This search looks for a crystal with a maximum atomic spin moment of 3.718 μB, within 0.100 μB, among 8 crystals with the rock-salt structure. Each candidate in turn gets an LDA calculation in CP2K.

For each candidate, earlier calculations supply the mean nearest-neighbour distance, shown in the table that follows.

```
candidate,mean nearest-neighbour distance (Å)
VS,2.38
MnS,2.45
NiO,2.02
FeO,2.10
MnAs,2.51
VSe,2.57
MnTe,2.79
MnO,2.14
```

The choice follows a trend in earlier results for crystals with the rock-salt structure: where the mean nearest-neighbour distance is larger, the maximum atomic spin moment is mostly larger as well.

The first candidate is VS, with a maximum atomic spin moment of 1.408 μB.

To bring the result up toward the target, we choose a larger mean nearest-neighbour distance: MnTe with 2.79 Å, giving 4.395 μB.

The result lies above the target. We move to a smaller mean nearest-neighbour distance and take MnAs (2.51 Å), which yields 3.757 μB.

This crystal is the one the search looks for, so the search ends here.